The aim is to find which of 10 crystals of two elements has a volume per atom of 30.0 Å³, within 0.8 Å³. The volume per atom is calculated for one candidate at a time with BLYP+D4 in GPAW.

For all candidates the mean atomic mass is known in advance. The values are:

| candidate | mean atomic mass (u) |
|---|---|
| GaN (wurtzite) | 42 |
| CdS (zinc blende) | 72 |
| HfTe2 (CdI2 type) | 145 |
| MoS2 (P-3m1) | 53 |
| CdTe (zinc blende) | 120 |
| MnS (rock salt) | 43 |
| SnSe2 (CdI2 type) | 92 |
| AgBr (rock salt) | 94 |
| GaN (rock salt) | 42 |
| MgB2 (P6/mmm) | 15 |

Earlier results for crystals of two elements show that those with a higher mean atomic mass mostly have a larger volume per atom. This was used to guide the choice.

1. For the first candidate, GaN (wurtzite), the result is 11.8 Å³.
2. The value is below the target, and HfTe2, with a higher mean atomic mass of 145 u, is tried next. It gives 30.5 Å³.

The result matches the target of 30.0 Å³, so this is the crystal sought. The search took two runs.